### Target mean nearest-neighbour distance for TaNb2N3 (R32) through adjustment of the biaxial strain in the (0001) plane

The question here is at which biaxial strain in the (0001) plane the mean nearest-neighbour distance of TaNb2N3 (R32) reaches 2.1996 Å, within 0.0010 Å. We answer it with PET-MAD-S 1.6 calculations in UPET 0.3.1. The choice is limited to -3, -2, -1 and 0 %. Runs at other settings are not possible.

A first run at -2 % yields 2.2079 Å.

The result so far is too high, and stretching a crystal usually moves its atoms apart. On that basis the search continues with -3 %, which returns 2.1995 Å.

The result lies within the tolerance, which completes the search after two runs.

An interpolation between the runs suggests that exactly 2.1996 Å lies at about -2.99 %.